## Biaxial strain in its plane required for a target band gap in ZrHfSe2S2 (single layer)

For ZrHfSe2S2 (single layer), runs with PBE in Quantum ESPRESSO were used to locate the biaxial strain in its plane that gives a band gap of 0.49 eV ± 0.02 eV. The search is restricted to the computed settings, namely -1, 0, +1 and +2 %.

The search begins at 0 %, where the result is 0.60 eV. This is above the target. Since one run does not show which direction to take, a second run is made at +2 %, giving 0.82 eV.

A linear estimate from the last two results places the target near −1.0 %. The closest setting, −1 %, gives 0.48 eV. With this result the target of 0.49 eV is met within the tolerance, and the search ends.